A volume per atom of 12.97 Å³, within 0.02 Å³, was sought for Ta3AlC2 (P6_3/mmc) by varying the biaxial strain in the (0001) plane. All runs were performed with PBE in VASP. Only the values -2.25, -1.5, -0.75 and 0 % can be sampled in the calculations.

The search was begun at -1.5 %, where 13.11 Å³ was obtained. The result up to this point was too high. This, together with the fact that stretching a crystal usually gives it more volume, led to -2.25 % being calculated next, and 12.97 Å³ was obtained. The target of 12.97 Å³ was thus met within the tolerance, and no further runs were made.